## Films that contain silicon: selection by work function

The search covers 13 films that contain silicon, with the goal of a work function of 3.929 eV to within 0.050 eV. Candidates are calculated one by one with PBEsol as implemented in the unnamed plane-wave code.

The table below lists the mean nearest-neighbour distance of each candidate, taken from earlier calculations.

| candidate | crystal structure | film | mean nearest-neighbour distance (Å) |
|---|---|---|---|
| CoNiSi2(001) | P2_1 | 8.8 Å | 2.289 |
| TiSiGe(001) | C2/c | 4.3 Å | 2.500 |
| Si3C(11-20) | R3m | 4.9 Å | 1.977 |
| ScVSi4(110) | F222 | 4.1 Å | 2.507 |
| NiSi2(100) | I4/mcm | 8.2 Å | 2.324 |
| CoNiSi4(11-20) | R-3m | 7.5 Å | 2.298 |
| CoPtSi2(100) | Pmn2_1 | 10.3 Å | 2.275 |
| Co3Ni5Pt2Si20(11-20) | – | 9 Å, Pt at the surface | 2.309 |
| SiC(11-20) | R3m | 7.7 Å | 1.750 |
| MgAl3Si2(010) | – | 7 Å, Si at the surface | 2.590 |
| NiSi(100) | Pmmn | 4.4 Å | 2.294 |
| ZrTiSi2(100) | P2_1/m | 5.1 Å | 2.578 |
| VCoSi(010) | Pnma | 8.8 Å | 2.275 |

The choice is guided by earlier results for films that contain silicon, in which a larger mean nearest-neighbour distance was mostly accompanied by a smaller work function.

Starting with NiSi(100), the search obtains a work function of 4.698 eV. This is too high, so the next candidate should have a larger mean nearest-neighbour distance: MgAl3Si2(010), with 2.590 Å. It gives 3.917 eV. Since this result is within the tolerance of the target value, the search among the candidates is complete.